# Finding the share of S replaced by Te that gives Li3NbS4 (P-43m) a chosen band gap

Task: find the share of S replaced by Te that gives Li3NbS4 (P-43m) a band gap of 2.442 eV, within 0.100 eV. The answer comes from PBEsol calculations done in VASP 6.6.1. Only 0, 25, 50, 75 and 100 % are possible as settings for the runs.

At 0 %, the first value is 2.795 eV. The result of the first run, taken at an end of the available settings, is too high. This leaves the settings on one side only. With 50 %, the calculation gives 1.722 eV. A straight line through the last two runs reaches the target at about 16 %. The nearest available setting is 25 %, which gives 2.221 eV. The target of 2.442 eV falls between two neighbouring settings, 0 % and 25 %. Neither result is close enough. The closer of the two is 25 %, which gives 2.221 eV. Drawing a straight line between the results, the target corresponds to about 15 %.

The runs above are gathered in one table, in the order of calculation.

```
share replaced (%),band gap (eV)
0,2.795
50,1.722
25,2.221
```